At what pressure does the electronic permittivity of SrBi2O6 (P-31m) come to 4.519, within 0.007? This is settled by calculations with PBEsol in the unnamed plane-wave code. Calculations are available only at 0, 3, 6, 9 and 12 GPa.

The search starts at 9 GPa, which gives 4.553. With the value too high and only one run so far, a second run at 3 GPa is needed. It yields 4.481. A linear estimate from the last two runs puts the target near 6.2 GPa. The closest setting available is 6 GPa, which gives 4.517. This is close enough to the target, and three runs suffice.